Finding the share of Mg replaced by Zn that gives MgO (rock salt) a chosen volume per atom

The question: at which share of Mg replaced by Zn does the volume per atom of MgO (rock salt) reach 9.46 Å³, within 0.02 Å³? Calculations with PBEsol in VASP answer it. Runs are available only at 0, 25, 50, 75 and 100 %.

The first run, at 50 %, gives 9.56 Å³.

Too high so far. We cannot yet tell which way to move. The second run, at 0 %, yields 9.33 Å³.

A straight line through the last two runs reaches the target at about 28 %. The nearest available setting is 25 %. It gives 9.45 Å³.

That result is close enough to the target of 9.46 Å³. The search stops here.